At which pressure does the Fermi velocity of TaRu2W (Pmmm) reach 4.693 ×10⁵ m/s, within 0.020 ×10⁵ m/s? We answer this with LDA calculations in SIESTA. Runs can be performed at 0, 5, 10, 15 and 20 GPa, but not at any intermediate setting.

Our first run is at 0 GPa and gives 4.394 ×10⁵ m/s.
Our first choice was an extreme setting, and its result was too low. All remaining candidates therefore lie on one side, and 10 GPa comes next, with a result of 4.590 ×10⁵ m/s.
A straight line through the last two runs reaches the target at about 15.3 GPa. The nearest available setting, 15 GPa, gives 4.683 ×10⁵ m/s.
This lies within the tolerance, which completes the search.